We want the biaxial strain in the (010) plane at which Nb2O5 (C2/m) has a density of 4.43 g/cm³, to within 0.01 g/cm³, and we find it with PBEsol calculations in VASP. Runs are possible at -2, -1, 0, +1 and +2 %, and at no other settings.

The first run, at 0 %, gives 4.55 g/cm³. With the current value too high, we can use a simple physical fact. Stretching a crystal usually lowers its density. Following this, the search moves to +1 % and obtains 4.49 g/cm³.

The last two runs, joined by a straight line, reach the target at roughly +2.0 %. So the next run is at +2 %, the nearest setting available, giving 4.43 g/cm³. This meets the target of 4.43 g/cm³ within the tolerance, so no further runs are needed. In all, the search took three runs.